The target was a density of states near the Fermi level of 0.723 states/eV per atom, within 0.005 states/eV per atom, for RuBiO3 (R3c), to be reached by choosing the biaxial strain in the (0001) plane. The calculations were done with PBE in Quantum ESPRESSO. The settings open to the runs were limited to -3.6, -2.4, -1.2 and 0 %.

The first calculation was done at 0 % and gave 0.697 states/eV per atom.

The value from the first run, made at the edge of the available settings, was too low. This left settings on one side only. -1.2 % came next and gave 0.721 states/eV per atom. This met the target within the tolerance. In all, two runs were made.